### Matching a required density of states near the Fermi level across films that contain titanium

We sought to identify which of 15 films that contain titanium has a density of states near the Fermi level of 1.28 states/eV per atom, to within 0.04 states/eV per atom, by calculating the density of states near the Fermi level of one candidate at a time with LDA in the unnamed plane-wave code. The mean nearest-neighbour distance of each candidate, as obtained in earlier calculations, appears in the table below.

| candidate | crystal structure | film | mean nearest-neighbour distance (Å) |
|---|---|---|---|
| Ti6C5N(010) | C2/m | 9.0 Å | 2.055 |
| TiAlO3(11-20) | R3c | 4.9 Å | 1.828 |
| TiTa3C3(11-20) | R3m | 7.7 Å | 2.060 |
| TiTaSi2(100) | Cmmm | 10.5 Å | 2.538 |
| Ti2Al3(111) | – | 12 Å, Ti at the surface | 2.746 |
| TiNbO4(010) | Cmmm | 10.0 Å | 1.914 |
| TiW(100) | Cmmm | 4.7 Å | 2.578 |
| Ti5WC6(100) | C2/m | 12.8 Å | 2.083 |
| Ti2Ta5W7(100) | – | 11 Å, Ti at the surface | 2.674 |
| Ti2O3(0001) | R-3c | 4.6 Å | 1.849 |
| Ti2CoCu(010) | P2_1/m | 9.0 Å | 2.334 |
| Ti2InAg(110) | P4mm | 9.3 Å | 2.671 |
| TiAg(110) | P4/nmm | 6.0 Å | 2.734 |
| Ti2Ag(001) | I4/mmm | 17.9 Å | 2.782 |
| ZrTi2Ta3Si6(100) | – | 10 Å, Zr at the surface | 2.553 |

Among films that contain titanium, earlier results show that a larger mean nearest-neighbour distance generally goes with a higher density of states near the Fermi level. This trend guided the choice of candidates.

Ti2Ta5W7(100) was calculated first, with a density of states near the Fermi level of 1.09 states/eV per atom.

To raise the value, a candidate with a larger mean nearest-neighbour distance was selected. Ti2Ag(001), with 2.782 Å, gave 1.28 states/eV per atom.

Ti2Ag(001), at 1.28 states/eV per atom, fulfils the criterion, and the search concluded after two runs.